Which of the crystals of space group R3m has the wanted maximum zone-centre phonon frequency without LO shift

Using PET-MAD-S 1.6 in UPET 0.3.1, we calculate the maximum zone-centre phonon frequency without LO shift of 9 crystals of space group R3m one at a time until one reaches 330.8 cm⁻¹, within 7.0 cm⁻¹.

The mean atomic mass is already known for every candidate and is listed below:

```
candidate,mean atomic mass (u)
LiBiTe2,117.8
Zr2TaNb2N5,61.9
GaInSbP,84.3
Al3In2SbAs4,73.2
PdPtTe2,139.2
GeSb2P2I2,90.3
Ga5SbAsP3,63.8
Zn3Cd4Te6Se,106.5
Zn4CdSe2S3,62.8
```

Earlier results for crystals of space group R3m show that those with a higher mean atomic mass mostly have a lower maximum zone-centre phonon frequency without LO shift, and we use this to guide the choice of the next candidate.

Beginning with Zn3Cd4Te6Se, we find a maximum zone-centre phonon frequency without LO shift of 195.4 cm⁻¹. The result is too low, so we pick Al3In2SbAs4, which has a lower mean atomic mass of 73.2 u. Its calculation gives 379.4 cm⁻¹. A linear estimate based on the last two results gives a mean atomic mass of about 82.0 u, and GaInSbP, with 84.3 u, is closest among the remaining candidates. Its result is 330.2 cm⁻¹. This is the crystal we were looking for, so the search ends here after three runs.